In this part we want to find which of 8 crystals of space group I-4 that contain tellurium has a minimum direct gap of 1.65 eV, within 0.04 eV. The minimum direct gap is calculated for one candidate at a time with HSE06@PBE in GPAW. We did not relax the structures in this step. They had already been relaxed with PBE. The table below lists the mean atomic mass of each candidate, which we already know.

```
candidate   mean atomic mass (u)
In2CdTe4                  121.78
GaInHgTe4                 127.93
MgZnCd2Te4                103.11
Al2CdTe4                   96.68
Ga2HgTe4                  121.49
ZnGa2Te4                  102.18
Ga2CdTe4                  108.89
CsLiTeO4                   47.35
```

Previous results for crystals of space group I-4 that contain tellurium suggest that the mean atomic mass and the minimum direct gap tend to move in opposite directions: a higher mean atomic mass mostly means a smaller minimum direct gap. We let this guide our choice.

The first candidate is MgZnCd2Te4, and its minimum direct gap comes out as 1.81 eV. This is too high, so next we tried a crystal with a higher mean atomic mass: Ga2CdTe4, whose mean atomic mass is 108.89 u. It gives 1.66 eV. That is close enough, so this is the one.